For NbWS4 (single layer), the biaxial strain in its plane is sought at which the density of states near the Fermi level equals 0.868 states/eV per atom to within 0.008 states/eV per atom. The calculations employ GFN1-xTB and were run in tblite 0.8.0. The runs are restricted to 0, +1, +2 and +4 %, and no other settings are available.

The initial run was made at +1 % and produced 0.825 states/eV per atom.

The result lies below the target. Since one run alone does not indicate the direction of change, a further calculation was performed at 0 %. It gave 0.784 states/eV per atom.

On a straight-line estimate through the last two results, the target lies at about +2.0 %. The next run was therefore made at +2 %, the nearest possible setting, and gave 0.869 states/eV per atom.

The search is therefore complete, having required three runs in total.

The table below gives the complete record of runs, arranged in the order in which they were made.

| strain (%) | DOS within 0.2 eV of the Fermi level (states/eV per atom) |
|---|---|
| 1 | 0.825 |
| 0 | 0.784 |
| 2 | 0.869 |